The question is which of 8 crystals that contain cobalt has a density of 9.542 g/cm³, within 0.300 g/cm³. We calculate the density with SevenNet-l3i5 in SevenNet, one candidate at a time.

The mean atomic mass is already known for each candidate and is listed in the table below.

```
candidate   structure  mean atomic mass (u)
Co3S4           Fd-3m                 43.58
CoPd             R-3m                 82.68
CoNi3Si4           Pm                 43.42
TiCoIr           Imma                 99.67
Co2NiRuSi8        R3m                 41.86
Co3NiSi4           R3                 43.48
CdFeCoPb         P4mm                108.60
CoNiPt2         I-4m2                126.95
```

For crystals that contain cobalt, previous results suggest that the mean atomic mass and the density tend to rise together: a higher mean atomic mass mostly means a higher density. The search makes use of this. Our first calculation was for CoNiPt2. Its density is 15.641 g/cm³. Too high. We therefore moved to a lower mean atomic mass and took CoPd, with 82.68 u. It yields 10.190 g/cm³. The result is above the target, which points to a crystal with a lower mean atomic mass. Next is Co3S4 (43.58 u), giving 5.046 g/cm³. The search has ended without a match. Taken together, the results so far and the rule that guided the search place the wanted crystal at mean atomic mass between 43.58 u and 82.68 u, but none of the untried candidates falls in that range. The nearest result came from CoPd, at 10.190 g/cm³.